At what thickness of a film with (11-20) faces does the mean nearest-neighbour distance of CoPdO2 (R-3m) equal 1.879 Å to within 0.001 Å? This is determined by PBE calculations in VASP 6.6.1. Runs can be performed at 4.3, 5.7, 7.2 and 8.6 Å, and at no other setting.

At 8.6 Å the calculation yields 1.906 Å.

An extreme setting was used first and gave a value above the target. The search is thus confined to the settings on the opposite side, of which 5.7 Å is taken next. It yields 1.890 Å.

Since the value approached the target without reaching it, the setting is moved further, to 4.3 Å, giving 1.879 Å.

The deviation from 1.879 Å is within the tolerance. The search is complete after three runs.